The search covers 11 crystals that contain germanium and stops at one whose maximum zone-centre phonon frequency without LO shift is 442 cm⁻¹, within 30 cm⁻¹. Calculations use PBE in VASP, one candidate per run. The mean atomic mass of each candidate is already known and is listed below.

```
candidate   structure  mean atomic mass (u)
K2Ge2SbP         P3m1                  62.7
SiGe               P1                  50.4
Ge2BiSbTe5         Cm                 123.8
SiGeN2O            Cc                  28.9
SiGeO4         Pmn2_1                  27.5
MgGeN2         Pna2_1                  31.2
Si2Ge3SnN8         Pm                  36.1
ZrGeO4          P-4m2                  38.0
GePbS4           Cmmm                  68.0
Zn3Si2GeN6       P31m                  34.1
Si3Ge3N8          P-6                  29.6
```

The choice of candidate follows a trend from earlier results for crystals that contain germanium: where the mean atomic mass is higher, the maximum zone-centre phonon frequency without LO shift is mostly lower.

Calculation of MgGeN2 comes first and gives 746 cm⁻¹.

The result lies above the target. Next is K2Ge2SbP, whose mean atomic mass of 62.7 u is higher, and the calculation gives 297 cm⁻¹.

From the last two results, a linear estimate puts the target at about 52.5 u in mean atomic mass. Among those left, SiGe is nearest at 50.4 u, and its result is 427 cm⁻¹.

That is within the tolerance, which ends the search with this crystal.